This entry finds the biaxial strain in the (001) plane at which the maximum zone-centre phonon frequency without LO shift of GaAlAs2 (P-4m2) reaches 392.87 cm⁻¹, within 2.00 cm⁻¹. Calculations with PBEsol in VASP 6.6.1 supply each value. Runs are possible at -4.5, -3, -1.5 and 0 % only.

The initial setting is 0 %, and the result is 383.42 cm⁻¹.

The opening run takes the outermost setting and falls short of the target. No setting lies further out, so the next candidate is -1.5 %. It gives 393.58 cm⁻¹.

This lies within the tolerance, so the search stops here.

The runs, interpolated, reach exactly 392.87 cm⁻¹ at about -1.40 %.